For PdGe (Pnma), the share of Ge replaced by Si is sought that gives a mean nearest-neighbour distance of 2.4716 Å, with a tolerance of 0.0030 Å. All runs use PBEsol in VASP. No setting other than 0, 25, 50, 75 and 100 % can be used in the runs.

Run 1, at 50 %, gives 2.4557 Å. The result lies below the target. A single run cannot indicate the direction of change, so a second is made at 75 %, returning 2.4438 Å. On a linear estimate the target lies at about 17 %. Of the settings available, 25 % is nearest. It gives 2.4730 Å. This is within the tolerance, and the search ends.

The runs described above are listed below in the order in which they were carried out.

```
share replaced (%),mean nearest-neighbour distance (Å)
50,2.4557
75,2.4438
25,2.4730
```